For TaVCo4 (F-43m), the strain along [001] under uniaxial stress is to be found at which the density equals 11.250 g/cm³ to within 0.007 g/cm³. The question is answered by calculations with PBEsol, using VASP. No settings other than -3.6, -2.4, -1.2 and 0 % were considered in the calculations.

A first run is made at 0 %. It gives 11.155 g/cm³.

The next run used -1.2 %, which gave 11.202 g/cm³. This setting was chosen on the side indicated by physics, since stretching a crystal usually lowers its density and the preceding value was too low.

The last two runs, joined by a straight line, place the target at about -2.4 %. At -2.4 %, the nearest setting available, 11.248 g/cm³ is obtained.

The deviation from the target is within the tolerance. The search was therefore closed.